At which pressure does the change in volume per atom of GaCuO2 (R-3m) come to −2.77 %, within 0.20 %? We answer this with PBEsol+D3 runs in SIESTA 5.4.2. The only settings we can calculate are 2.5, 5, 7.5 and 10 GPa.

We start at 2.5 GPa and get −1.40 %. At the extreme setting tried first, the value is too high, so only one direction is open. The next run takes 7.5 GPa and returns −4.09 %. From the last two runs a straight line gives roughly 5.0 GPa. We take 5 GPa as the nearest setting. Result: −2.77 %. The value is close enough to −2.77 %, so the search closes after three runs.

Below, every run from this note appears in the order of execution.

```json
[
  {"pressure (GPa)": 2.5, "change in volume (%)": -1.40},
  {"pressure (GPa)": 7.5, "change in volume (%)": -4.09},
  {"pressure (GPa)": 5, "change in volume (%)": -2.77}
]
```